The question is which of 10 crystals of two elements has an effective hole mass of 0.27 mₑ, within 0.06 mₑ. The effective hole mass is calculated with mBJ in VASP, for one candidate at a time. All structures had first been relaxed with PBE.

The following table collects known values. It lists the minimum direct gap of each candidate, as found in earlier calculations.

| candidate | structure | minimum direct gap (eV) |
|---|---|---|
| SbF3 | Fm-3m | 4.486 |
| ZrO2 | fluorite | 4.875 |
| HfO2 | rutile | 5.596 |
| SnO2 | rutile | 2.478 |
| Si2Ge | Cm | 1.153 |
| GaN | zinc blende | 2.705 |
| GaSb | zinc blende | 0.511 |
| AlAs | zinc blende | 2.660 |
| GeTe | R3m | 0.797 |
| BN | wurtzite | 9.603 |

Earlier results for crystals of two elements show that those with a larger minimum direct gap mostly have a larger effective hole mass. This guides the choice.

ZrO2 is the first candidate. Its effective hole mass is 0.75 mₑ.

Since this is too high, GaN is chosen next. Its minimum direct gap, 2.705 eV, is smaller. It gives 0.48 mₑ.

By a linear estimate, the target needs a minimum direct gap of about 1.017 eV. Among the remaining crystals, Si2Ge is closest (1.153 eV). It gives 0.24 mₑ.

The value is close enough to 0.27 mₑ. This crystal is therefore the answer.